### Searching films that contain nitrogen for a target electron affinity

This record asks which of 9 films that contain nitrogen has an electron affinity of 3.980 eV, to within 0.020 eV. The electron affinity is calculated for one candidate at a time with PBE+D4 in CP2K. Before these calculations, all geometries had been optimised using PBE.

Values of band gap from earlier calculations are listed for every candidate below.

| candidate | crystal structure | film | band gap (eV) |
|---|---|---|---|
| AlN(110) | rock salt | 10.1 Å | 1.09 |
| Al8SbAs4P2N(11-20) | – | 8 Å, N at the surface | 1.24 |
| Al9SbAs2N6(100) | – | 10 Å, Sb at the surface | 1.32 |
| AlIn2N3(100) | Cmc2_1 | 15.4 Å | 0.80 |
| Al3AsN2(100) | – | 10 Å, As at the surface | 1.33 |
| AlGaPN(11-20) | R3m | 8.7 Å | 0.26 |
| Al9As2PN6(100) | – | 10 Å, P at the surface | 1.30 |
| GaBPN(11-20) | R3m | 8.0 Å | 0.86 |
| InN(110) | zinc blende | 8.9 Å | 0.43 |

Earlier results for films that contain nitrogen show that those with a larger band gap mostly have a smaller electron affinity, and this guided the choice of candidates.

1. A first calculation for Al8SbAs4P2N(11-20) returns 4.014 eV.
2. The value is above the target, so Al9As2PN6(100) is chosen for its larger band gap of 1.30 eV. Its result is 3.969 eV.

The search ends with this crystal, whose result is within the tolerance.